Solving for biaxial strain in the (001) plane: the volume per atom of PtRhW6 (P4/mmm)

For PtRhW6 (P4/mmm), we search for the biaxial strain in the (001) plane at which the volume per atom equals 15.62 Å³ within 0.02 Å³. All runs use r2SCAN in VASP. The set of possible settings consists of -2, -1, 0, +1 and +2 % and nothing in between.

We start at -2 % and obtain 15.36 Å³. We know that stretching a crystal usually gives it more volume. With the current value too low, this points to -1 %, which yields 15.45 Å³.

The last two runs, joined by a straight line, reach the target near +0.9 %. The run at +1 %, the nearest setting, returns 15.63 Å³. With this run the target 15.62 Å³ is met within the tolerance. The search is complete after three runs.